The question here was which of the 12 crystals that contain zirconium reaches a formation energy of -1.51 eV/atom to within 0.03 eV/atom. I used PBE+D3(BJ) in GPAW and calculated the candidates one after the other. For each candidate, the mean nearest-neighbour distance is known from earlier calculations, as shown in the following table.

```
candidate          mean nearest-neighbour distance (Å)
Zr3TaTe8 (P2/m)                                 2.8436
ZrCl (wurtzite)                                 2.5783
ZrHf3Se2S6 (Pm)                                 2.5609
ZrO2 (CdI2 type)                                2.1111
Zr2I3Br3 (Pm)                                   2.7696
ZrPtSe4 (P2/m)                                  2.5821
Zr2Hf2Te3Se5 (Pm)                               2.7165
Zr2Se3S (Cm)                                    2.6139
ZrTiS4 (P3m1)                                   2.4869
ZrSnSe4 (P-3m1)                                 2.7017
ZrHf3Se4S4 (P3m1)                               2.5843
ZrPtTe2Se2 (Pm)                                 2.6130
```

My choice was guided by a trend in earlier results for crystals that contain zirconium: those with a larger mean nearest-neighbour distance mostly also have a higher formation energy. My first calculation was for ZrHf3Se2S6, with a result of -1.61 eV/atom. The value was too low. I therefore picked ZrHf3Se4S4, with a larger mean nearest-neighbour distance of 2.5843 Å, and got -1.52 eV/atom. I took this crystal as the answer, having made two runs.